**Finding the share of Au replaced by In that gives Au (bcc) the wanted lattice parameter a**

Our question is this: which share of Au replaced by In brings the lattice parameter a of Au (bcc) to 3.623 Å, to within 0.020 Å? To find out, we run calculations with r2SCAN in VASP 6.6.1. Only the settings 0, 25, 50, 75 and 100 % can be used for the runs, so we have to pick from this list.

The calculation at 0 % comes first and gives 3.282 Å. Here is what we know so far: the first run used the end of the range, and its value is too low. The remaining settings all lie on one side of it. Trying 25 % next, we get 3.334 Å.

The value moved towards the target but did not reach it, so we continue to 50 % and get 3.464 Å. If we draw a straight line through the last two results, it hits the target at about 81 %. We run the nearest available setting, 75 %, and get 3.618 Å. This falls within the tolerance, so the search is finished.